Setting the mean nearest-neighbour distance of Sr2CaF6 (Immm) by adjustment of the pressure

For Sr2CaF6 (Immm), the aim is a mean nearest-neighbour distance of 2.3997 Å, within 0.0060 Å, and the quantity to be varied is the pressure. The calculations were carried out at the PBEsol level in the unnamed code. Calculations are, however, available only at 0, 5, 10 and 15 GPa, so the answer must be drawn from these settings alone.

Starting at 5 GPa, one obtains 2.3528 Å. Because pressure usually brings the atoms closer together, a value that is too low indicates which side of the range to explore. The next run, at 0 GPa, yields 2.3993 Å. As this is within the tolerance of the target, the search is complete, having required two runs in all.